At which thickness of a film with (110) faces does GaAs (zinc blende) have a minimum direct gap of 0.824 eV? We accept a deviation of 0.050 eV. The calculations use WC+SOC in GPAW. Before these calculations, the structures were relaxed with a different method, PBE. The available settings are 4.1, 8.1, 12.2 and 16.3 Å. No other values can be used.

Run 1 is at 4.1 Å. We get 1.703 eV. The first setting was at the edge of the range. Its result is too high. The remaining settings all lie on one side of it. Next comes 8.1 Å, which gives 1.125 eV.

The step helped, but not enough. The next run is further on, at 12.2 Å. It gives 0.819 eV. The result is within the tolerance. The search is done.